Using MACE 0.3.16 at the MACE-MPA-0 level, we searched for the biaxial strain in the (0001) plane giving NbN (WC type) a volume per atom of 10.785 Å³, within 0.020 Å³. Calculations can only be run at the following settings: -2.4, -1.6, -0.8 and 0 %.

At 0 % the result is 10.914 Å³. So far the result is too high, and stretching a crystal usually gives it more volume. That points to −1.6 %, which gives 10.677 Å³. Linearly, the target should lie near −0.87 %. The closest setting available is −0.8 %, and it gives 10.796 Å³. Close enough to 10.785 Å³, so the search is complete.